Which of 10 crystals that contain magnesium reaches a minimum direct gap of 8.56 eV, within 0.10 eV? To answer this, the minimum direct gap is calculated with DD-r2SCANH in VASP, one candidate after another. Structural relaxation had been performed earlier with r2SCAN, and the resulting crystal structures were used as they were.

Already known for each candidate is the mean atomic mass, which the following table lists.

```
candidate   structure  mean atomic mass (u)
BaMg2AsP         P3m1                  58.4
Mg2ZrTiO6      P4/mmm                  28.4
CsMg4P3        P4/mmm                  40.4
MgZn2SeS2       I-4m2                  49.7
Mg2AlCuS4       I-42m                  33.4
MgCdO2            R3m                  42.2
Mg2AlCuSe4      I-42m                  56.9
MgO2             Pa-3                  18.8
Mg2HgC3N6        C2/m                  30.8
MgC2             C2/m                  16.1
```

The choice of candidates is guided by earlier results for crystals that contain magnesium, in which the minimum direct gap is mostly smaller where the mean atomic mass is higher.

The search opens with Mg2HgC3N6, for which the minimum direct gap comes to 3.70 eV. Since this is too low, a crystal with a lower mean atomic mass is taken next: MgO2, with a mean atomic mass of 18.8 u, which gives 8.54 eV. This crystal is therefore the one that was sought, and the search ends here.